**Searching crystals that contain aluminium for a chosen shear modulus**

Task: among 14 crystals that contain aluminium, find one whose shear modulus is 23 GPa, within 3 GPa. The shear modulus comes from MACE-MPA-0+D3(BJ) calculations in MACE, done one at a time.

Known values of the mean nearest-neighbour distance, from earlier calculations, are listed for each candidate below.

| candidate | structure | mean nearest-neighbour distance (Å) |
|---|---|---|
| Y2Al2InN5 | R3m | 2.229 |
| Al2GaInSb4 | P-42m | 2.681 |
| Al4Ga2Sb3AsP2 | P1 | 2.431 |
| AlGaAu2O4 | R-3m | 2.007 |
| Al8Te3Se3S2 | P3m1 | 2.487 |
| AlInO2 | I4mm | 1.997 |
| NaAl2AgSe4 | I-4 | 2.474 |
| MgAl4CdO8 | F-43m | 1.943 |
| AlGa3In2N6 | Cm | 1.960 |
| Mg2Al2Te2S3 | P-3m1 | 2.423 |
| Zn2Al2GaInO8 | Cm | 1.931 |
| ScAl2InSe6 | Cm | 2.494 |
| LuAl2CNO | R-3m | 1.979 |
| HfTiAl4O10 | Amm2 | 1.867 |

The search relies on a trend seen in earlier results for crystals that contain aluminium. Those with a larger mean nearest-neighbour distance mostly have a lower shear modulus.

First comes AlGa3In2N6, with a shear modulus of 82 GPa.

That is too high, so the next candidate has a larger mean nearest-neighbour distance: Al4Ga2Sb3AsP2, with 2.431 Å. It gives 33 GPa.

By a linear estimate from the last two results, the target lies near a mean nearest-neighbour distance of 2.527 Å. The closest candidate left is ScAl2InSe6 (2.494 Å). It gives 21 GPa.

The result meets the target value 23 GPa. This crystal is the one sought, found after three runs.